Candidates among crystals of three elements for a required band gap

The task is to find, among 10 crystals of three elements, one whose band gap equals 4.54 eV within 0.20 eV. Each candidate is calculated in turn with VASP 6.6.1 at the G0W0@PBE level. All crystal structures had first been relaxed with PBEsol before the values were calculated. The following table gives the mean atomic mass, already known, for every candidate.

| candidate | structure | mean atomic mass (u) |
|---|---|---|
| K2AlF5 | P4/mmm | 25.0 |
| SrAl2Te4 | I422 | 93.1 |
| In3AsP2 | I-4m2 | 80.2 |
| SnSiO4 | I4_1md | 35.1 |
| BaMgGe | half-Heusler | 78.1 |
| TiCdN2 | R-3m | 47.1 |
| LiInO2 | R-3m | 38.4 |
| SrTiO3 | I4/mcm | 36.7 |
| HfSnO4 | Pnc2 | 60.2 |
| CaMgO2 | R-3m | 24.1 |

The choice is guided by earlier results for crystals of three elements, in which the band gap is mostly smaller where the mean atomic mass is higher. Starting with In3AsP2, the result is 0.79 eV. As the value lies below the target, TiCdN2 is selected, having a lower mean atomic mass of 47.1 u. It gives 1.57 eV. Since the result is too low, a lower mean atomic mass is required. The candidate CaMgO2 (24.1 u) gives 6.41 eV. A straight line through the last two results puts the target at a mean atomic mass of about 33.0 u. Of the candidates left, SnSiO4 comes nearest, at 35.1 u. It gives 4.45 eV. This crystal is accordingly taken as the one that was looked for, and no further crystals are examined.